We want to find the strain along [010] under uniaxial stress at which Fe2CoNiPd2 (Amm2) has a volume per atom of 12.95 Å³, within 0.01 Å³. The runs are done with PBE in VASP 6.6.1. Keep in mind that calculations are available only at -1.5, 0, +1.5 and +3 %, so the answer has to be one of these settings.

A first run at 0 % gives 12.86 Å³. So far the result is too low. Recall that stretching a crystal usually gives it more volume. Following that, we try +1.5 % next and obtain 12.90 Å³. A linear estimate from the last two points puts the target near +3.4 %. We take the closest setting, +3 %, and obtain 12.95 Å³. This meets the target of 12.95 Å³ within the tolerance, so no further runs are needed.